Question: which biaxial strain in the (001) plane gives KLaSiS4 (P2_1/m) a minimum direct gap of 2.961 eV, to within 0.010 eV? Runs with Quantum ESPRESSO at the TPSS level settle it. The geometries come from an earlier r2SCAN relaxation. We can run at -1.2, 0, +1.2 and +2.4 % and at no other setting.

The first run, at 0 %, gives 2.874 eV.

Since the value is too low and one run leaves the direction open, we test -1.2 % and get 2.774 eV.

A linear estimate from the last two runs puts the target at about +1.0 %, so we run the closest setting, +1.2 %, and get 2.965 eV.

The result is within tolerance, which ends the search after three runs.